# Search among crystals that contain oxygen for a target mean nearest-neighbour distance

Task: find which of 12 crystals that contain oxygen has a mean nearest-neighbour distance of 1.77 Å, within 0.02 Å. The mean nearest-neighbour distance is calculated for one candidate at a time with PBE in CP2K.

The mean atomic mass is already known for all candidates and is listed as follows.

| candidate | structure | mean atomic mass (u) |
|---|---|---|
| NbO2 | P4_2/mnm | 41.6 |
| ScNbO4 | P2/c | 33.6 |
| LuYSc2O6 | P4/mmm | 45.0 |
| La2PtO4 | I4/mmm | 76.7 |
| MgO2 | R-3m | 18.8 |
| ZrSiO4 | P4/nbm | 30.6 |
| La2ScInO6 | P2_1/c | 53.4 |
| ZrSO | P2_13 | 46.4 |
| KLiTa2O6 | Cmmm | 50.4 |
| Sr3Zr2HfO9 | Cmmm | 51.2 |
| LuGaIn2O6 | R3 | 57.0 |
| YPO4 | I4_1/amd | 30.6 |

The choice of candidates follows a trend seen earlier for crystals that contain oxygen. Where the mean atomic mass is higher, the mean nearest-neighbour distance is mostly larger as well.

The first candidate is ZrSO. Its mean nearest-neighbour distance comes out as 2.27 Å.

The result is too high. ZrSiO4, with a lower mean atomic mass (30.6 u), follows and gives 1.77 Å.

The value agrees with 1.77 Å within tolerance, which identifies this crystal as the one being searched for.